# Matching a required lattice parameter b within a set of crystals of space group P2

This search looked for a crystal among 10 crystals of space group P2 whose lattice parameter b was 5.636 Å to within 0.040 Å. Each candidate was calculated separately with PET-OMAD-S+D3(BJ) in UPET.

The table below gives the known mean atomic mass of each candidate.

```
candidate  mean atomic mass (u)
HfGePbO6                  61.59
NaInW2O8                  52.79
ZrGePbO6                  51.89
HfTi3O8                   37.51
MgZnW2O8                  48.78
InAgW2O8                  59.86
InCuW2O8                  56.17
LiInW2O8                  51.45
HfSnCl8                   58.08
SnSiO4                    35.13
```

The choice was guided by earlier results for crystals of space group P2: in most of them, a higher mean atomic mass came with a larger lattice parameter b.

The first calculation, for NaInW2O8, gave 5.802 Å. To bring the value down toward the target, LiInW2O8 was taken next for its lower mean atomic mass of 51.45 u. The result was 5.769 Å. Being too high, the value called for a crystal with a lower mean atomic mass. MgZnW2O8, at 48.78 u, was chosen and gave 5.658 Å. The tolerance was met with this crystal, and the search ended.